### Choice of biaxial strain in the (100) plane for a required minimum direct gap in Zr2N2O (I4/mmm)

We need the biaxial strain in the (100) plane that brings the minimum direct gap of Zr2N2O (I4/mmm) to 1.75 eV, within 0.01 eV. Runs are made with PBEsol in SIESTA 5.4.2. We can run at 0, +1, +2 and +3 % and at no other setting.

At 0 %, the first calculation gives 1.84 eV.

Too high on the first run, which used an end setting. The remaining settings all lie on one side. Next: +2 %. Result: 1.78 eV.

A linear estimate puts the target near +3.0 %. The run at +3 %, the nearest available, gives 1.76 eV.

The result is close enough to 1.75 eV. The search ends here, after three runs.